Identifying a crystal with a chosen transverse speed of sound among crystals that contain tin

Among 13 crystals that contain tin, the aim is a transverse speed of sound of 1.76 km/s (tolerance 0.10 km/s). Candidates are calculated one by one using PET-OMAD-S in UPET.

The candidates and their volume per atom, as obtained in earlier calculations, are:

```
candidate,volume per atom (Å³)
AlSnBrN2 (I-4m2),15.532
Si4GeSnN8 (Pm),11.721
Ta12Si2GeSn (Fm-3),16.860
HgSnAsN (P3m1),22.112
Lu3In2Pt3Sn (Amm2),20.328
Si4GeSn3 (P-43m),25.404
ScCuSn (half-Heusler),19.361
InAuSn2 (P4mm),23.265
Sr2Sn (Pnma),36.495
Au3PtSn4 (P2/m),21.725
Nb6SnSb (Pm-3),18.076
Sr3SnTe4 (Pm-3m),34.806
Si4GeSn2C5 (Pm),13.244
```

Earlier results for crystals that contain tin show that a larger volume per atom mostly goes with a lower transverse speed of sound, which guides the choice of candidates.

The first candidate is ScCuSn, with a transverse speed of sound of 2.87 km/s.

The result exceeds the target. We turn to Si4GeSn3, whose volume per atom is larger at 25.404 Å³, and obtain 2.69 km/s.

This is too high, so a crystal with a larger volume per atom follows: Sr3SnTe4, with 34.806 Å³. It gives 1.99 km/s.

Since the value lies above the target, we choose Sr2Sn, a crystal with a larger volume per atom (36.495 Å³). It returns 1.83 km/s.

No further candidates need to be examined, since this crystal meets the tolerance.